This section looks for the strain along [100] under uniaxial stress at which the uniaxial stress of GaIn3Sb3As (Cm) comes to −1.14 GPa (to within 0.10 GPa). The calculations use PBEsol in VASP. Only the settings -1.5, -0.75, +0.75 and +1.5 % are available for calculation.

We begin at +0.75 %, which gives 0.56 GPa. As things stand the result is too high. We know that more stretching needs more tensile stress, and this points towards −0.75 %. That setting gives −0.57 GPa. Drawing a straight line through the last two results, we expect the target at about −1.51 %. The nearest setting we can use is −1.5 %. It gives −1.11 GPa. The value lies inside the tolerance, so the search finishes with three runs.

Below, the runs just described are listed in the order in which they took place.

| strain (%) | uniaxial stress (GPa) |
|---|---|
| 0.75 | 0.56 |
| −0.75 | −0.57 |
| −1.5 | −1.11 |